We search 8 crystals of space group P-4m2 for a transverse speed of sound of 2.745 km/s, within 0.070 km/s. One candidate is calculated at a time, with r2SCAN+D3(BJ) in VASP. For each candidate, the mean nearest-neighbour distance is known from earlier calculations. The table shows these values.

| candidate | mean nearest-neighbour distance (Å) |
|---|---|
| Cd2TeS | 2.6313 |
| CdHgS2 | 2.5410 |
| Ga2AsP | 2.3835 |
| Al3GaSb2P2 | 2.4798 |
| Ga2SbAs | 2.5167 |
| Al2SbAs | 2.5246 |
| HgCdTe2 | 2.8251 |
| In2AsP | 2.5747 |

For crystals of space group P-4m2, earlier results link the two properties. Those with a larger mean nearest-neighbour distance mostly have a lower transverse speed of sound. The next candidate is chosen on this basis.

1. The first candidate is Al3GaSb2P2. Its transverse speed of sound comes out as 3.228 km/s.
2. The result is above the target. Next is CdHgS2, whose mean nearest-neighbour distance is larger, at 2.5410 Å. It gives 1.565 km/s.
3. A straight line through the last two results points to a mean nearest-neighbour distance of about 2.4976 Å. So Ga2SbAs, with 2.5167 Å, is next. This gives 2.699 km/s.

This crystal is the match. The search took three runs.